Calculations with PBEsol in SIESTA, made for one candidate at a time, are to find which of 10 crystals that contain magnesium has a band gap of 2.0 eV, within 0.1 eV. The structures entering these calculations are those obtained earlier by relaxation with PBE. Below, each candidate is listed with its mean atomic mass, which is already known.

| candidate | mean atomic mass (u) |
|---|---|
| Mg2ZnO3 (C2/m) | 27 |
| MgCdSn2PbS5 (Fmm2) | 74 |
| MgInNi2 (Heusler) | 64 |
| MgHfSi2O7 (C2) | 34 |
| Mg2GaIn3O8 (R-3m) | 42 |
| Mg6BiSbAs2 (Aem2) | 63 |
| CaMgHf2P4 (P4/mmm) | 68 |
| MgCdSe2 (P6_3mc) | 74 |
| Mg6BiSbAs2 (Ama2) | 63 |
| Mg2SeS (R-3m) | 40 |

Since earlier results for crystals that contain magnesium mostly pair a higher mean atomic mass with a smaller band gap, the candidates are chosen accordingly. MgCdSn2PbS5 is taken first, with a result of 0.0 eV. Too low a result calls for a lower mean atomic mass. The choice falls on Mg2GaIn3O8, whose mean atomic mass is 42 u, and it gives 1.8 eV. By a linear estimate, a mean atomic mass of about 38 u should meet the target. Among the remaining crystals, Mg2SeS lies nearest with 40 u. Its result is 1.9 eV. This crystal is therefore the one sought, and the search ends.